Finding a crystal with a chosen minimum direct gap among crystals that contain caesium

Our goal is a crystal with a minimum direct gap of 1.925 eV, within 0.200 eV, chosen from 9 crystals that contain caesium. The calculations use r2SCAN in GPAW, and we run them for one candidate at a time. The crystal structures used here were relaxed beforehand with a different method, PBEsol.

The following table gives the mean atomic mass of each candidate. These values are known before the search begins.

| candidate | structure | mean atomic mass (u) |
|---|---|---|
| CsSbF6 | R-3 | 46.1 |
| CsRbPtI6 | F-43m | 130.5 |
| CsBr2Cl | P4/mmm | 82.0 |
| Cs2Ca2BrCl5 | Cmmm | 60.3 |
| CsPbBrCl2 | P4/mmm | 98.2 |
| Cs2CdSnCl6 | P4/mmm | 71.0 |
| CsNbF6 | R-3 | 42.5 |
| Cs2InAgF6 | Fm-3m | 60.2 |
| CsLiSnN2 | P-4m2 | 57.3 |

Earlier results for crystals that contain caesium show that those with a higher mean atomic mass mostly have a smaller minimum direct gap. We can use this to guide our choice among the candidates. To begin, we calculate CsSbF6 and obtain a minimum direct gap of 6.195 eV. To bring the value down, a crystal with a higher mean atomic mass is needed. CsPbBrCl2, with a mean atomic mass of 98.2 u, gives 1.925 eV. CsPbBrCl2 meets the target with 1.925 eV. The search took two runs.